The task is to find the biaxial strain in the (110) plane that gives InP (zinc blende) a mean nearest-neighbour distance of 2.500 Å, to within 0.002 Å. The runs use LDA in CP2K. Calculations are available only at the following settings: -2, -1, 0, +1 and +2 %.

A first calculation at 0 % yields 2.529 Å.

The value so far is too high. Since stretching a crystal usually moves its atoms apart, the next run moves to −2 %, which gives 2.501 Å.

This lies within the tolerance of the target, so the search ends after two runs.